Biaxial strain in the (001) plane required for a target maximum zone-centre phonon frequency without LO shift in LiIn2CuSe4 (I-4)

Goal: a maximum zone-centre phonon frequency without LO shift of 362 cm⁻¹ for LiIn2CuSe4 (I-4), within 2 cm⁻¹, set by biaxial strain in the (001) plane. All runs are PBE calculations in the unnamed code. Runs are possible only at -3.6, -2.4, -1.2 and 0 %.

The search begins at 0 %, with a result of 337 cm⁻¹.

The opening run at the end of the available range fell short of the target. With one side excluded, -2.4 % is tried next. It gives 361 cm⁻¹.

That meets the target within the tolerance. The search stops here after two runs.